Target: a minimum direct gap of 3.554 eV, within 0.200 eV, among 11 crystals that contain silicon. Candidates are computed one by one using HSE06@PBE in GPAW 26.7.0. Structures were relaxed beforehand with PBEsol.

Listed below is the mean atomic mass of each candidate, already known:

```
candidate	mean atomic mass (u)
Si2GeN4 (R3m)	26.40
TaSi2BiO8 (I-4m2)	47.84
Tl2SiF6 (Fm-3m)	61.20
Hf3Si3N8 (P-6)	52.27
Ca2SiO4 (I4/mmm)	24.61
SiGe2Sn (I-42d)	73.01
SiS2 (Cc)	30.74
Si2SnC3 (P3m1)	35.15
MgAg2SiO4 (I-4)	41.52
Si3Ge4Sn (P-43m)	61.69
RuSi (P2_13)	64.58
```

Among crystals that contain silicon, a higher mean atomic mass has mostly gone with a smaller minimum direct gap in earlier results. The choice follows this. The search begins with RuSi, at 0.752 eV. Since the value is too low, we pick TaSi2BiO8 with its lower mean atomic mass (47.84 u) and obtain 3.048 eV. The last two results, joined by a straight line, suggest a mean atomic mass of roughly 44.15 u. The remaining candidate nearest to it, MgAg2SiO4 at 41.52 u, yields 2.682 eV. The result for MgAg2SiO4 moved away from the target, against the rule of thumb, so the mean atomic mass is not all that counts. The search continues. Since the value is too low, we pick Si2SnC3 with its lower mean atomic mass (35.15 u) and obtain 3.451 eV. The result is within tolerance, so this is the crystal sought, and the search ends after four runs.